## Finding the pressure at which Mg2SeS (P3m1) reaches a target density

Which pressure gives Mg2SeS (P3m1) a density of 2.850 g/cm³, allowing 0.009 g/cm³? The answer comes from calculations with r2SCAN+D3(BJ), run in GPAW. Runs can only be done at 0, 1, 2 and 4 GPa. Nothing in between is available.

At 0 GPa, the first calculation yields 2.752 g/cm³.
So far the result is too low. It is known that pressure raises the density. This points to 1 GPa as the next setting, and it gives 2.801 g/cm³.
Joining the last two results by a straight line gives about 2.0 GPa for the target. At 2 GPa, the nearest setting, the result is 2.846 g/cm³.
This meets the tolerance, which ends the search after three runs.